Selecting a crystal from crystals that contain strontium by its density

In this section I try to find which of 10 crystals that contain strontium has a density of 5.60 g/cm³ to within 0.09 g/cm³, calculating the density of one candidate after another with PBEsol in VASP. The table below lists the known mean atomic mass of all the candidates.

```
candidate   structure  mean atomic mass (u)
SrCd2As2        P-3m1                  92.5
SrTiO3         P2_1/m                  36.7
Sr2TiCoO6      P4/mmm                  37.8
BaSrBi3Sb3      P-4m2                 152.1
Ba2SrZr3O9       Cmm2                  52.0
Sr2CaMoO6       Fm-3m                  40.7
Sr4SnPbO8        C2/m                  57.5
BaSr2Ge3O9     P4/mmm                  45.0
SrCaHfPbO6      F-43m                  60.9
SrZrNbPbO6        I-4                  57.5
```

Earlier results for crystals that contain strontium show that those with a higher mean atomic mass mostly also have a higher density, and this trend was used to guide the choice of candidates.

The search begins with SrCaHfPbO6, for which the calculation gives 7.13 g/cm³.

Since the result is too high, I chose a crystal with a lower mean atomic mass next, namely SrTiO3 (36.7 u), and it gives 3.76 g/cm³.

A linear estimate from the last two results places the target near a mean atomic mass of 49.9 u. Among the candidates left, Ba2SrZr3O9 is closest at 52.0 u, and its result is 5.97 g/cm³.

Drawing a straight line through the last two results, the target would be reached at a mean atomic mass of about 49.4 u, so the nearest remaining candidate, BaSr2Ge3O9 (45.0 u), was calculated next and gives 6.58 g/cm³.

Contrary to the rule of thumb, the result for BaSr2Ge3O9 went away from the target, showing that the mean atomic mass is not all that counts, and so the search carries on. Because the last result is too high, Sr2TiCoO6 was taken next, as its mean atomic mass of 37.8 u is lower, and the calculation gives 5.64 g/cm³.

That is within the tolerance, which identifies this crystal as the one being searched for.